Target: a bulk modulus of 239.9 GPa, within 6.0 GPa. Candidates: 13 crystals that contain aluminium. Each is calculated in turn with PET-MAD-S 1.6 in UPET.

The following table gives the volume per atom of the candidates. These values come from earlier calculations.

```
candidate,volume per atom (Å³)
Al2Ga2Sb3As (R3m),27.5
Ti3AlSi2 (P6_3/mmc),17.0
Al6GaInN8 (Pm),11.1
Y3AlCdS7 (P6_3),21.3
LaAl8Cu4 (I4/mmm),15.5
Al4Ga4Sb7As (R3m),28.4
AlCuPt2 (I-4m2),14.1
ScAlIn4As6 (P3m1),27.5
AlAgTe2 (R-3m),24.9
Mg10Al3In (Cm),21.5
AlRu (P2_13),13.8
Al2O3 (R-3c),8.5
Al3Ga2InSb4P2 (C2),26.9
```

Earlier results cover crystals that contain aluminium. Within this group, the bulk modulus is mostly lower when the volume per atom is larger. This trend guides the next choice. The first calculation is for Ti3AlSi2. The result is 110.2 GPa. Too low. The next pick is Al2O3, whose volume per atom is smaller, at 8.5 Å³. It gives 238.6 GPa. Its value meets the target of 239.9 GPa within the tolerance. The search stops with this crystal.